Our task is to find the share of Ge replaced by Si for which the volume per atom of HfRhGe (P-62m) comes to 15.430 Å³, allowing a deviation of 0.040 Å³. The calculations are done with PBEsol in CP2K 2026.2. The available settings are 0, 33.3, 66.7 and 100 %. Any answer therefore has to be one of these values.

The first run, at 33.3 %, gives 15.991 Å³. The result lies above the target, but from a single run the right direction is unknown. A run at 0 % gives 16.221 Å³.

Since the result moved further from the target, we switch to the other side and run at 66.7 %, which yields 15.681 Å³. Assuming the result changes linearly through the last two runs, the target lies at about 98 %. Using the nearest possible setting, 100 %, we obtain 15.449 Å³. That is close enough to the target of 15.430 Å³, and no further runs were needed. In total the search took four runs.